# Films that contain tellurium with a chosen surface energy

The aim is to find, among 11 films that contain tellurium, a crystal whose surface energy is 0.418 J/m², to within 0.010 J/m². Candidates are calculated one after the other using Stillinger-Weber in LAMMPS 22 Jul 2025. Earlier calculations already give the mean nearest-neighbour distance for every candidate, as listed here.

```
candidate,crystal structure,film,mean nearest-neighbour distance (Å)
ZnCd3Te2Se2(010),Cm,11.1 Å,2.600
Zn3TeSeS(010),Cm,8.2 Å,2.429
Hg3TeS2(11-20),P3m1,6.6 Å,2.581
Hg4TeSeS2(010),Cm,10.8 Å,2.582
Zn2TeS(11-20),R3m,8.2 Å,2.430
HgTe(110),zinc blende,6.9 Å,2.797
Zn5HgTe6(010),Cm,19.5 Å,2.653
ZnHg3Te2Se2(010),Cm,10.9 Å,2.599
Cd5TeSe2S2(100),Imm2,8.6 Å,2.584
Cd3TeSeS(010),Imm2,8.9 Å,2.609
Zn5Te3Se2(11-20),R3m,8.4 Å,2.544
```

The choice here is guided by earlier results for films that contain tellurium, where a larger mean nearest-neighbour distance has mostly come with a lower surface energy.

A first calculation for Zn3TeSeS(010) yields a surface energy of 0.893 J/m².

That is above the target. Next comes HgTe(110), with a larger mean nearest-neighbour distance of 2.797 Å, and it gives 0.422 J/m².

So this is the crystal in question, and the search stops after two runs.